# Tuning the density of Ni3PtSi2Ge2 (Pm) by strain along [001] under uniaxial stress

The aim of this series is to determine at which strain along [001] under uniaxial stress the density of Ni3PtSi2Ge2 (Pm) reaches 8.93 g/cm³, within 0.01 g/cm³. Calculations with PBEsol in GPAW 26.7.0 are used to answer this. The runs are restricted to 0, +1, +2 and +3 %, and no other settings are available.

The initial run was made at +1 % and produced 8.90 g/cm³.

The value obtained so far is too low. Since stretching a crystal usually lowers its density, the next run was made at 0 %, which gives 8.93 g/cm³.

This value agrees with the target of 8.93 g/cm³ within the tolerance, and the search ends here.